Using PBEsol in GPAW, I searched for the pressure at which the calculated lattice parameter b of HfTi3O8 (C222) equals 9.729 Å to within 0.030 Å. Calculations can be carried out only at the following settings: 0, 4, 8, 12 and 16 GPa.

I began at 8 GPa and obtained 9.567 Å.

It is known that pressure usually shortens the lattice parameters. As my value so far was too low, I moved to 4 GPa, where the calculation gave 9.711 Å. The result agrees with the target within the tolerance, and the search was complete after two runs.